# Screening crystals that contain zirconium for a target mean nearest-neighbour distance

Using Quantum ESPRESSO and PBEsol, the mean nearest-neighbour distance of 10 crystals that contain zirconium is calculated candidate by candidate until one reaches 2.142 Å within 0.030 Å.

For every candidate, the mean atomic mass is known in advance:

<table>
<tr><th>candidate</th><th>mean atomic mass (u)</th></tr>
<tr><td>ZrNiSi2 (P4/mmm)</td><td>51.5</td></tr>
<tr><td>Zr2Ta3NbN3 (Cm)</td><td>95.6</td></tr>
<tr><td>ZrTiS2 (P4mm)</td><td>50.8</td></tr>
<tr><td>ZrTiNb2Si4 (Pm)</td><td>54.7</td></tr>
<tr><td>ZrGe2SnO6 (R3m)</td><td>45.1</td></tr>
<tr><td>ZrHfTiGeO8 (P2)</td><td>43.2</td></tr>
<tr><td>Zr2HfTiS2O6 (C2)</td><td>47.4</td></tr>
<tr><td>ZrGa2Cu (P4/nmm)</td><td>73.6</td></tr>
<tr><td>Sr2ZrSnO6 (I4/m)</td><td>48.1</td></tr>
<tr><td>Sc2ZrPbO6 (R32)</td><td>48.4</td></tr>
</table>

For crystals that contain zirconium, a higher mean atomic mass mostly goes with a larger mean nearest-neighbour distance, as earlier results show. We use this to choose.

We begin with ZrTiNb2Si4 and obtain 2.508 Å. To bring the result down, the search picks a crystal with a lower mean atomic mass: ZrHfTiGeO8 (43.2 u). It gives 1.929 Å. A straight line through the last two results puts the target at a mean atomic mass of about 47.4 u. Of the remaining candidates, Zr2HfTiS2O6 (47.4 u) comes nearest and gives 2.019 Å. Drawing a straight line through the last two points suggests a mean atomic mass of roughly 53.1 u. We take ZrNiSi2, with 51.5 u, and obtain 2.692 Å. Next, a linear estimate gives a mean atomic mass of about 48.1 u, and Sr2ZrSnO6, with 48.1 u, is the closest candidate left. It gives 2.167 Å. This is the crystal we were looking for, so the search ends.